## Biaxial strain in the (001) plane needed for a target density of Mn3Co3Pt2 (P4mm)

Task: set the biaxial strain in the (001) plane so that the density of Mn3Co3Pt2 (P4mm) is 11.292 g/cm³, within 0.010 g/cm³. Method: r2SCAN. Program: the unnamed code. Calculations can be done at -2, -1, 0, +1 and +2 % and at no other setting.

Start at 0 %. The run gives 11.244 g/cm³. The value so far is too low. Since stretching a crystal usually lowers its density, the next setting is −1 %. It gives 11.296 g/cm³. This is close enough. The search stops.